The band gap of ZnSe (zinc blende) is to be brought to 1.99 eV, within 0.01 eV, by choosing the thickness of a film with (110) faces. The calculations use VASP 6.6.1 with PBE+D4. Relaxation of the crystal structures had been done with PBEsol before the present calculations. Calculations can be done at 4, 6, 8 and 10 Å and at no other setting.

At 10 Å, the first run gives 1.86 eV. A value that is too low at the outermost setting leaves a single direction open. The search therefore continues with 6 Å and obtains 1.99 eV. With this value the target of 1.99 eV is met, and no further run is needed.